### Tuning the mean nearest-neighbour distance of GaIn3As3P (Pm) by share of In replaced by Al

This memo records a search for the share of In replaced by Al at which GaIn3As3P (Pm) reaches a mean nearest-neighbour distance of 2.4819 Å, give or take 0.0030 Å. All runs use PET-OMat-S in UPET 0.3.1. Runs are available only at 0, 33.3, 50, 83.3 and 100 %.

A first calculation at 83.3 % yields 2.4491 Å.
Too low. A single run gives no direction, so I added a run at 100 % and got 2.4349 Å.
A straight line through the last two runs reaches the target at about 45 %. The nearest available setting is 50 %, which gives 2.4770 Å.
Closer, but still short of the target. Going further, to 0 %, gives 2.5542 Å.
The runs at 0 % and 50 % bracket the target. The next run, at 33.3 %, gives 2.4833 Å.
The result is within tolerance of the target, so no further runs are needed. Total: five runs.